**Which of the crystals that contain selenium has the desired minimum direct gap**

Which of 13 crystals that contain selenium has a minimum direct gap of 0.25 eV, within 0.03 eV? To answer this, PBE+D4 calculations are run in CP2K 2026.2 on one candidate after another. Earlier calculations give the formation energy for each candidate, as shown in the following table.

```
candidate,structure,formation energy (eV/atom)
Cd3HgSe2S2,P3m1,-0.506
ZnIn2Se4,I-4,-0.576
ZnCd5Se3S3,P3m1,-0.639
GaSe,P6_3mc,-0.560
In2SeS,P-3m1,-0.561
GaInSeS,P3m1,-0.579
CdSe,zinc blende,-0.589
CdSe,wurtzite,-0.552
Zn2HgSe2S,I-4m2,-0.566
Zn2CdSe2S,I-4m2,-0.713
Zn3CdSe4,Amm2,-0.588
As2Te2Se,R3m,-0.041
Al2SeS,P-6m2,-0.815
```

Among crystals that contain selenium, earlier results show that those with a higher formation energy mostly have a smaller minimum direct gap. This trend guided the choice of candidates. The search begins with In2SeS, for which the calculation gives 0.49 eV. Since the result lies above the target, the next candidate should have a higher formation energy. This is CdSe (wurtzite), with -0.552 eV/atom, and its calculation gives 0.60 eV. The result for CdSe (wurtzite) moved away from the target, contrary to the rule of thumb, which shows that the formation energy is not the only factor. The search nevertheless continues. Since the result lies above the target, the next candidate should have a higher formation energy. This is Cd3HgSe2S2, with -0.506 eV/atom, and its calculation gives 0.26 eV. With this result the search is complete: this crystal is the one that was looked for, and it took three runs to find it.